Locating the pressure at which RePbSe2S2 (P3m1) reaches a target volume per atom

Calculations with rev-vdW-DF2 in VASP determine at which pressure the volume per atom of RePbSe2S2 (P3m1) comes to 21.77 Å³ within 0.10 Å³. The available settings are limited to 0, 1.5, 3 and 6 GPa.

At 0 GPa, the first calculation yields 22.66 Å³.

The current value is too high. Since pressure lowers the volume per atom, the next run uses 1.5 GPa and gives 21.70 Å³. The result meets the target of 21.77 Å³ within the tolerance, so the search stops after two runs.